## Matching a wanted mean nearest-neighbour distance among crystals that contain boron

Among 10 crystals that contain boron, one is sought whose mean nearest-neighbour distance is 1.77 Å, within 0.02 Å. Each candidate is calculated in turn, using PBE in GPAW 26.7.0.

The following table gives the mean atomic mass of every candidate. This property is known in advance.

```json
[
  {"candidate": "AlB2AsP2", "structure": "P3m1", "mean atomic mass (u)": 30.91},
  {"candidate": "GaBSbAs", "structure": "Pmm2", "mean atomic mass (u)": 69.30},
  {"candidate": "B5SbN6", "structure": "P3m1", "mean atomic mass (u)": 21.65},
  {"candidate": "CrMoB8", "structure": "C2/m", "mean atomic mass (u)": 23.44},
  {"candidate": "CrFeB8", "structure": "P2/m", "mean atomic mass (u)": 19.43},
  {"candidate": "InBSbAs", "structure": "P3m1", "mean atomic mass (u)": 80.58},
  {"candidate": "BP", "structure": "wurtzite", "mean atomic mass (u)": 20.89},
  {"candidate": "Zr2TaB6", "structure": "R-3m", "mean atomic mass (u)": 47.58},
  {"candidate": "InBP2", "structure": "P-4m2", "mean atomic mass (u)": 46.89},
  {"candidate": "ScNbB4", "structure": "Pmmm", "mean atomic mass (u)": 30.18}
]
```

Earlier results for crystals that contain boron show that those with a higher mean atomic mass mostly have a larger mean nearest-neighbour distance. This guides the choice.

1. The first calculation is for AlB2AsP2. Its mean nearest-neighbour distance is 2.05 Å.
2. This lies above the target. A crystal with a lower mean atomic mass is tried next: BP, at 20.89 u. The result is 1.96 Å.
3. The result is too high. The next candidate is CrFeB8, with a lower mean atomic mass of 19.43 u. It gives 1.78 Å.

That matches the target. No further crystal needs to be checked.